Goal: among 13 point defects in crystals that contain lead, find one with a maximum gap near the Fermi level of 0.383 eV within 0.070 eV. Each candidate is calculated in turn with PBEsol using the unnamed code. Each candidate's distance to the site's neighbours, known from earlier calculations, is shown in the table.

| candidate | crystal structure | defect | mean distance to neighbours (Å) |
|---|---|---|---|
| PbSb2S3O3 | Cm | Sn-doped, cell of 27 atoms | 2.0909 |
| WPbO4 | I4_1/a | P-doped, cell of 24 atoms | 2.2876 |
| TiSnPb2O6 | P4mm | Y-doped, cell of 40 atoms | 2.2307 |
| PbTe | rock salt | Sn-doped, cell of 32 atoms | 3.1802 |
| Al2PbO4 | Ama2 | Ga-doped, cell of 42 atoms | 1.8391 |
| Si5PbN8 | R-3m | C-doped, cell of 28 atoms | 1.9396 |
| SrTi2PbO6 | Pmm2 | Nb-doped, cell of 40 atoms | 1.9857 |
| BaSn2PbO6 | Amm2 | 8.33% F | 2.2735 |
| Pb2TeSe | R-3m | I-doped, cell of 28 atoms | 3.3459 |
| MgPbO3 | R3c | 25% Ag | 2.2551 |
| KNaLi6Pb2O8 | P1 | Mg-doped, cell of 36 atoms | 1.9541 |
| Ti3PbO7 | P2_1/m | Sn-doped, cell of 44 atoms | 2.3941 |
| MgPb5Se4S2 | C2/m | Sb-doped, cell of 48 atoms | 2.9064 |

Among point defects in crystals that contain lead, earlier results show that a larger distance to the site's neighbours mostly goes with a smaller maximum gap near the Fermi level, and the choice follows this.

For Sn-doped PbSb2S3O3, the first candidate, the maximum gap near the Fermi level is 1.284 eV.

That is too high, so a crystal with a larger distance to the site's neighbours is next: Sn-doped Ti3PbO7, whose distance to the site's neighbours is 2.3941 Å. It gives 1.487 eV.

Contrary to the rule of thumb, Sn-doped Ti3PbO7 takes the result away from the target, showing that distance to the site's neighbours is not the whole story. Searching continues. Since the result exceeds the target, Sb-doped MgPb5Se4S2 follows, with a larger distance to the site's neighbours of 2.9064 Å, and yields 0.526 eV.

Since the result exceeds the target, Sn-doped PbTe follows, with a larger distance to the site's neighbours of 3.1802 Å, and yields 0.423 eV.

The search ends here, after four runs: this crystal meets the target, 0.383 eV.